The aim is to find the biaxial strain in the (110) plane at which the volume per atom of BAsO4 (I-4) reaches 11.378 Å³, to within 0.020 Å³. This is answered with PBEsol calculations in VASP 6.6.1. The available runs are restricted to -1.5, -0.75, 0, +0.75 and +1.5 %.

Starting at 0 % yields 11.609 Å³.

It is known that stretching a crystal usually gives it more volume. With the present value too high, the search therefore moves to -1.5 %, which returns 11.382 Å³. The target is reached to within tolerance, and the search ends.